We seek the strain along [001] under uniaxial stress at which VInCd2O6 (C2/m) has a mean nearest-neighbour distance of 2.0051 Å, to within 0.0009 Å. The mean nearest-neighbour distance is calculated with MACE-MPA-0 using MACE 0.3.16. Consider only -2, -1, 0, +1 and +2 %, since runs at any other setting are not possible here.

We begin at +1 % and obtain 2.0005 Å.

The value so far is too low. Since stretching a crystal usually moves its atoms apart, the next setting is +2 %. It gives 2.0051 Å.

The tolerance is satisfied, and the search is complete.